The aim here is to find the biaxial strain in the (0001) plane at which the volume per atom of Co3NiSi3Ge (R3) comes to 11.16 Å³, within 0.03 Å³. Each step is a PBEsol calculation run in VASP 6.6.1. Calculations are available only at -2, -1, 0, +1 and +2 %, so the answer has to be one of these settings.

At +2 %, the starting point, the result is 11.29 Å³.

At present the result is too high. We know that stretching a crystal usually gives it more volume, and this points towards +1 %. That setting gives 11.15 Å³. That is close enough to 11.16 Å³, and the search stops after two runs.